Goal: a change in volume per atom of 1.3 %, within 0.1 %, among 13 point defects in crystals that contain tellurium. One candidate per run, calculated with r2SCAN+D4 in the unnamed code.

The distance to the site's neighbours of every candidate is known from earlier calculations and is listed below.

```
candidate    crystal structure                                                                defect  mean distance to neighbours (Å)
Ga2TeSe2                I4_1md                                            As-doped, cell of 30 atoms                           2.4409
GaCuTe2                  I-42d                                            Cd-doped, cell of 40 atoms                           2.7778
ZnBeTe2                  I-42d                                             B-doped, cell of 32 atoms                           2.4338
Sr5TeSe4                  I4/m                                            Sb-doped, cell of 40 atoms                           3.2856
Bi2Te2S                   R-3m                                             I-doped, cell of 35 atoms                           3.2491
In4TeSeS2                 P3m1  Bi-doped, −1.5% biaxial strain in the (0001) plane, cell of 32 atoms                           2.8875
Ga2TeSe                    R3m  Cl-doped, −0.5% biaxial strain in the (0001) plane, cell of 28 atoms                           2.6113
Cs2TeCl6                 Fm-3m                                            In-doped, cell of 36 atoms                           2.5349
Al2CuAgTe4                 I-4                                             P-doped, cell of 32 atoms                           2.3306
Cd2TeSe                    R3m  Sb-doped, −1.2% biaxial strain in the (0001) plane, cell of 28 atoms                           2.7430
Zn7TeSe2S4                 R3m                                            Ga-doped, cell of 42 atoms                           2.5465
Ga2Tl2TeSe3                R3m                                                              8.33% Sb                           2.6182
Ga2Te5                    I4/m                                                              6.25% Zn                           2.6602
```

Among point defects in crystals that contain tellurium, earlier results show that a larger distance to the site's neighbours mostly goes with a larger change in volume per atom. This guides the choice of candidates. The first candidate is Cl-doped Ga2TeSe, with a change in volume per atom of -0.4 %. To raise the result, I-doped Bi2Te2S is tried, with a larger distance to the site's neighbours of 3.2491 Å. It gives 1.3 %. The crystal therefore meets the target 1.3 %, which completes the search.